Selection from films that contain cadmium by electron affinity

The electron affinity is to be calculated, candidate by candidate, for 11 films that contain cadmium until one matches 3.929 eV within 0.040 eV. All runs use HSE06 in VASP. All structures had been relaxed with PBEsol prior to these calculations. Below, each candidate is given with its band gap from prior calculations.

| candidate | crystal structure | film | band gap (eV) |
|---|---|---|---|
| MgCdSeS(11-20) | R3m | 6.2 Å | 3.229 |
| MgZn2CdS4(11-20) | P3m1 | 9.8 Å | 3.574 |
| CdSe(11-20) | wurtzite | 8.6 Å | 2.501 |
| ZnCd3Se2S2(010) | Cm | 10.3 Å | 2.732 |
| CdHg2Se3(11-20) | P3m1 | 6.5 Å | 1.715 |
| Cd2HgTe2Se(11-20) | P3m1 | 9.0 Å | 1.806 |
| Cd3Se2S(10-10) | – | 11 Å, S at the surface | 2.238 |
| ZnCdSe2(010) | Cm | 8.3 Å | 2.768 |
| Zn3CdHgS5(11-20) | R3m | 3.9 Å | 3.176 |
| Sr2Cd3O5(001) | – | 12 Å, Sr at the surface | 1.837 |
| ZnCdSeS(11-20) | R3m | 8.1 Å | 2.855 |

Among films that contain cadmium, previous calculations indicate that those with a larger band gap tend to have a smaller electron affinity. The search uses this trend. The first candidate is Zn3CdHgS5(11-20), with an electron affinity of 3.429 eV. Too low: the next candidate needs a smaller band gap. ZnCd3Se2S2(010), at 2.732 eV, yields 3.783 eV. The last two results, joined by a straight line, point to a band gap of roughly 2.549 eV. CdSe(11-20), with 2.501 eV, is nearest among those left and returns 3.914 eV. No further candidates need to be examined, since this crystal meets the tolerance.